The exercise asked at which share of O replaced by F the lattice parameter a of SrCu2O3 (Cmmm) reached 3.965 Å, within 0.007 Å. Calculations with PBEsol in the unnamed code were used to answer it. Runs could be carried out only at 0, 5.56, 8.33 and 16.67 %, so the search was restricted to these settings.

At 16.67 %, the first calculation gave 4.068 Å. With the first run at the end of the available range and its result too high, every remaining candidate lay on one side. We took 8.33 % next and obtained 3.966 Å. With the result inside the tolerance around the target of 3.965 Å, the search finished after two runs.